This section finds, by PBE calculations in GPAW, the biaxial strain in its plane at which the band gap of Zr3Hf2S10 (single layer) comes within 0.030 eV of 1.035 eV. Calculations are available only at -2.4, -1.2, 0, +1.2 and +2.4 %.

The search begins at 0 % with a result of 1.199 eV.

Above target, direction unknown. A second run at -2.4 % gives 0.901 eV.

The straight line through the previous two results meets the target at roughly -1.3 %, so the next run is at -1.2 %, the closest setting available. It gives 1.055 eV.

This meets the target within the tolerance. No further runs were made.